# Finding the biaxial strain in the (001) plane that gives Ca (fcc) a chosen Drude plasma energy

The biaxial strain in the (001) plane is varied for Ca (fcc). The aim is a Drude plasma energy of 3.8 eV, with a tolerance of 0.1 eV. SIESTA computes each run with PBEsol. Only the following settings can be computed: -4.5, -3, -1.5 and 0 %.

The first run is at 0 %. It gives 4.4 eV. An extreme setting was tried first. The value there is too high. Only one direction is left open. Setting −1.5 % is run next. It yields 4.2 eV.

A linear estimate puts the target at about −4.5 %. The closest setting we can use is −4.5 %. This yields 3.7 eV. The result is close enough to 3.8 eV. No further run is needed.

The next table gives each run from this solution in sequence.

```
strain (%)  Drude plasma energy (eV)
0                                4.4
−1.5                             4.2
−4.5                             3.7
```